## Picking a crystal by its elastic constant C11 from among crystals of space group P3m1

Among 13 crystals of space group P3m1, I looked for an elastic constant C11 of 69.58 GPa to within 9.00 GPa, calculating one candidate at a time with PET-OMAD-S in UPET 0.3.1. I started from earlier calculations, which provide the volume per atom of every candidate, as listed below.

```
candidate   volume per atom (Å³)
HfMoAsC                     14.1
SrGaSnH                     21.2
Ga3InB2Sb6                  25.5
Al3PN2                      13.2
TaV5CN5                      8.9
AlWCO                       11.5
ZnCdSe2                     25.2
In3SbAsP                    29.2
MgZn2S3                     20.3
LuYGaN3                     12.1
Al2B6AsP7                   13.5
Ge2SnPb                     30.1
SiSn                        26.9
```

Among crystals of space group P3m1, earlier results suggest that a larger volume per atom mostly goes with a lower elastic constant C11. That gave me a way to choose. I began with Al3PN2 and got 222.67 GPa. The result is above the target, so I picked SrGaSnH, whose volume per atom is larger at 21.2 Å³. It gives 99.89 GPa. The linear estimate from the last two results is a volume per atom of about 23.2 Å³. ZnCdSe2, with 25.2 Å³, is nearest among those left and gives 79.22 GPa. Drawing a straight line through the last two results, I expect the target near a volume per atom of 27.1 Å³. The closest candidate left is SiSn, at 26.9 Å³, which gives 99.75 GPa. Against the rule of thumb, the result for SiSn drifted away from the target. The volume per atom alone does not decide, and I went on. Since the value is too high, I chose In3SbAsP, with a volume per atom of 29.2 Å³, which is larger. The result is 84.98 GPa. Since the value is too high, I chose Ge2SnPb, with a volume per atom of 30.1 Å³, which is larger. The result is 70.52 GPa. This crystal fits the target of 69.58 GPa, and I stopped there after six runs.